The search covers 13 crystals of space group I-4, with the aim of finding a minimum direct gap of 7.70 eV (tolerance 0.08 eV). Candidates were calculated one after another with optB88-vdW in CP2K.

The following table lists the known mean atomic mass of each candidate.

| candidate | mean atomic mass (u) |
|---|---|
| ZnAg2SiSe4 | 78.1 |
| Li2GaInS4 | 40.8 |
| YPS4 | 41.4 |
| Zn2SiGeAs4 | 66.4 |
| Na2GaInS4 | 44.8 |
| ZnCu2SiSe4 | 67.1 |
| AlCu2BS4 | 36.6 |
| GaInAg2S4 | 66.1 |
| BPO4 | 17.6 |
| K2GaInS4 | 48.9 |
| Zn2SiGeP4 | 44.4 |
| AlPS4 | 31.0 |
| ScPS4 | 34.0 |

For crystals of space group I-4, earlier results indicate that the minimum direct gap tends to be smaller when the mean atomic mass is higher. This was used to select the next candidate. First, AlCu2BS4 was calculated. The result is 2.05 eV. To raise the result, a candidate with a lower mean atomic mass was selected: BPO4, with 17.6 u. It gives 7.65 eV. The result matches the target of 7.70 eV within the tolerance, so this is the crystal sought.